# Finding the thickness of a film with (001) faces that gives AgCl (rock salt) the wanted electron affinity

Using r2SCAN in GPAW 26.7.0, we look for the thickness of a film with (001) faces at which the electron affinity of AgCl (rock salt) equals 4.192 eV to within 0.006 eV. Keep in mind that calculations are available only at 8.2, 10.9, 13.6 and 16.3 Å, so the answer has to be one of these settings.

The first run, at 10.9 Å, gives 4.151 eV. Too low. To learn which direction helps, we make a second run at 16.3 Å and obtain 4.193 eV. That is within the tolerance, which ends the search after two runs.